The task is to find the pressure at which TiCu (P4/nmm) has a mean nearest-neighbour distance of 2.555 Å, within 0.002 Å, using r2SCAN calculations in the unnamed code. Runs are possible at 0, 1.5, 3, 4.5 and 6 GPa, and at no other settings.

The first run, at 3 GPa, gives 2.564 Å.

The result so far is too high, and physics points the way: pressure usually brings the atoms closer together. Moving accordingly to 6 GPa gives 2.548 Å.

Drawing a straight line through the last two results points to roughly 4.7 GPa. The closest setting on offer, 4.5 GPa, yields 2.556 Å.

That is within the tolerance, so the search ends after three runs.